Selection of a crystal with a required band gap from crystals of space group P6_3/mmc

The aim is to identify, among 8 crystals of space group P6_3/mmc, one whose band gap equals 1.5 eV within 0.1 eV. Each candidate is calculated separately in PySCF using B3PW91. The structural parameters on which these values rest were obtained in an earlier relaxation with PBEsol. The following table lists the candidates together with their mean atomic mass, which is already known.

```json
[
  {"candidate": "CsF", "mean atomic mass (u)": 76},
  {"candidate": "BaAgBi", "mean atomic mass (u)": 151},
  {"candidate": "BaAgAs", "mean atomic mass (u)": 107},
  {"candidate": "Rb2S", "mean atomic mass (u)": 68},
  {"candidate": "BaAgSb", "mean atomic mass (u)": 122},
  {"candidate": "Li3As", "mean atomic mass (u)": 24},
  {"candidate": "Ge", "mean atomic mass (u)": 73},
  {"candidate": "Li3P", "mean atomic mass (u)": 13}
]
```

The search is guided by earlier results for crystals of space group P6_3/mmc: in these, a higher mean atomic mass is mostly accompanied by a smaller band gap.

1. Calculated first, CsF gives a band gap of 7.1 eV.
2. With the value too high, BaAgBi is chosen next for its higher mean atomic mass of 151 u. The calculation returns 0.0 eV.
3. The straight line defined by the last two results meets the target at a mean atomic mass of approximately 135 u. The next calculation is therefore for BaAgSb, whose mean atomic mass of 122 u is the closest available, and it gives 0.7 eV.
4. With the value too low, BaAgAs is chosen next for its lower mean atomic mass of 107 u. The calculation returns 0.9 eV.

After four runs, the search is closed without a result. The rule used to select candidates, taken together with the values already computed, places the required mean atomic mass between 76 u and 107 u. No untried candidate lies in this range. Of the crystals examined, BaAgAs came nearest, with 0.9 eV.